At which strain along [0001] under uniaxial stress does the transverse strain of AlGa2P3 (P3m1) reach 0.21 % within 0.04 %? Determined by calculations with LDA in GPAW. The available settings are limited to -2, -1, +1 and +2 %.

At -2 % the value is 0.44 %.

The result is too high, and a crystal that is stretched in one direction usually shrinks across it. The search therefore continues with +1 %, giving -0.21 %.

A straight line through the last two results points to about -0.9 %. The nearest setting, -1 %, gives 0.22 %.

The search is complete after three runs, as this result lies within tolerance.